Which of 12 crystals of space group P4/mmm has a density of 8.2 g/cm³, give or take 0.2 g/cm³? To answer this, we calculate the density of one candidate after another, using PBEsol in VASP. To guide the choice, the table below lists the mean atomic mass of each candidate, which is already known.

| candidate | mean atomic mass (u) |
|---|---|
| Sc2ZnAl | 45.57 |
| Al2Rh | 52.29 |
| VAl2Ge | 44.38 |
| BaHf2PbS6 | 89.39 |
| Mg14CoCuO16 | 22.46 |
| Mg5ZnS6 | 31.61 |
| Mn6ZnAlC2 | 44.60 |
| TiTaNb2N4 | 58.83 |
| BaHfGa2O6 | 55.13 |
| LiPb | 107.07 |
| Ag2BrCl | 82.77 |
| FeNiPdPt | 104.01 |

Earlier results for crystals of space group P4/mmm show that those with a higher mean atomic mass mostly have a higher density, and we use this to guide the choice of candidates.

As a first candidate we take BaHf2PbS6, which gives 6.2 g/cm³.

Since we are below the target, the next candidate should have a higher mean atomic mass. We choose LiPb, whose mean atomic mass is 107.07 u, and get 8.2 g/cm³.

That makes this crystal the one sought, and no further candidates need to be checked.